## A crystal with a chosen band gap among crystals of space group P-4m2

This entry searches 8 crystals of space group P-4m2 for a band gap of 2.139 eV within 0.070 eV, calculating one candidate at a time by WC in Quantum ESPRESSO. Before these calculations I relaxed the crystal structures with a different method, PBE. For every candidate I already have the mean atomic mass, as the following table shows.

| candidate | mean atomic mass (u) |
|---|---|
| ZrHfS4 | 66.3 |
| Ga6BiSbAs4 | 87.4 |
| Li2CrTe2 | 64.2 |
| Ga2SbAs | 84.0 |
| LaNbO4 | 49.3 |
| YNbO4 | 41.0 |
| NbAlO4 | 30.6 |
| ScNbO4 | 33.6 |

Earlier results for crystals of space group P-4m2 show that those with a higher mean atomic mass mostly have a smaller band gap, and I use this to guide the choice.

1. A first calculation, for LaNbO4, gives a band gap of 1.326 eV.
2. Too low. I therefore pick NbAlO4, whose mean atomic mass is lower at 30.6 u, and obtain 2.162 eV.

The search is complete after two runs, since this is the crystal sought.